**Finding the share of Al replaced by Ta that gives AlB2 (P6/mmm) a chosen density**

Here the share of Al replaced by Ta serves as the setting to be tuned. The goal is a density of 9.4 g/cm³ for AlB2 (P6/mmm), within 0.5 g/cm³, as calculated with PET-OMAD-S in UPET 0.3.1. The search is restricted to 0, 33.3, 66.7 and 100 %, since runs are possible at these settings alone.

The first run, at 33.3 %, gives 6.3 g/cm³.

This value is too low. A single run does not show which way to go, so a second run is made at 66.7 %. It gives 9.4 g/cm³.

This value is within the tolerance. The search ends after two runs.